# A crystal with a set surface energy, chosen from films with (110) faces

The surface energy of 13 films with (110) faces is calculated one by one with PET-OMat-S+D3(BJ) in UPET 0.3.1 until one comes within 0.1 J/m² of 3.2 J/m².

The table below collects the mean nearest-neighbour distance of the candidates, as found in earlier calculations.

<table>
<tr><th>candidate</th><th>crystal structure</th><th>film</th><th>mean nearest-neighbour distance (Å)</th></tr>
<tr><td>Sc2Si2O7(110)</td><td>C2/m</td><td>10.1 Å</td><td>1.72</td></tr>
<tr><td>RbBr(110)</td><td>CsCl type</td><td>14.4 Å</td><td>3.55</td></tr>
<tr><td>CaB6(110)</td><td>Pm-3m</td><td>8.8 Å</td><td>1.85</td></tr>
<tr><td>VCrO4(110)</td><td>Cmcm</td><td>4.6 Å</td><td>1.82</td></tr>
<tr><td>AlCuTe2(110)</td><td>I-42d</td><td>8.5 Å</td><td>2.55</td></tr>
<tr><td>HfSiO4(110)</td><td>I4_1/amd</td><td>7.0 Å</td><td>1.73</td></tr>
<tr><td>In2AsP(110)</td><td>I-42d</td><td>12.9 Å</td><td>2.57</td></tr>
<tr><td>MgSnAs2(110)</td><td>I-42d</td><td>6.5 Å</td><td>2.60</td></tr>
<tr><td>YSc3InN5(110)</td><td>I4mm</td><td>9.2 Å</td><td>2.22</td></tr>
<tr><td>CdSiBi2(110)</td><td>I-42d</td><td>9.2 Å</td><td>2.73</td></tr>
<tr><td>InCuSe2(110)</td><td>I-42d</td><td>6.2 Å</td><td>2.42</td></tr>
<tr><td>GaP(110)</td><td>zinc blende</td><td>3.8 Å</td><td>2.31</td></tr>
<tr><td>YN(110)</td><td>rock salt</td><td>15.6 Å</td><td>2.34</td></tr>
</table>

Since earlier results for films with (110) faces show that those with a larger mean nearest-neighbour distance mostly have a lower surface energy, the mean nearest-neighbour distance of each candidate offered a guide to where its surface energy would lie. The search starts with YN(110), which gives a surface energy of 2.6 J/m². The result is too low. Turning to a smaller mean nearest-neighbour distance, the next candidate is CaB6(110) (1.85 Å), which gives 3.2 J/m². The crystal therefore meets the condition, and no further candidates need to be checked.